**Screening crystals that contain aluminium for a given band gap**

Using MS2 in GPAW, the band gap is calculated for candidates from a set of 12 crystals that contain aluminium, one after another, until one reaches 0.74 eV within 0.10 eV. The atomic positions and cell shapes were optimized in advance with another method, PBE. Before the search, the mean atomic mass of all candidates is known. The values are given below.

```
candidate           mean atomic mass (u)
AlInCu2O4 (P-3m1)                  41.61
AlP (wurtzite)                     28.98
AlGaAg2O4 (P-3m1)                  47.06
Al3InSbAs2P (Amm2)                 62.29
AlGaBiP (Pmm2)                     84.16
Y2AlBN4 (Cm)                       33.95
AlAg3 (Cu3Au type)                 87.65
YAlO3 (P6_3/mmc)                   32.78
AlCo4CuSe8 (F-43m)                 68.43
AlGaBiP (Pm)                       84.16
Al3InAs2P2 (Pmm2)                  50.94
GaAlAs2 (P3m1)                     61.64
```

Among crystals that contain aluminium, a higher mean atomic mass has mostly gone with a smaller band gap in earlier results, and the search makes use of this. The calculation for AlGaBiP (Pm), the first candidate, gives 0.00 eV. Since the result is below the target, a crystal with a lower mean atomic mass is chosen next. This is AlCo4CuSe8, whose mean atomic mass is 68.43 u, and its result is 0.77 eV. This crystal meets the target of 0.74 eV within the tolerance, and the search ends after two runs.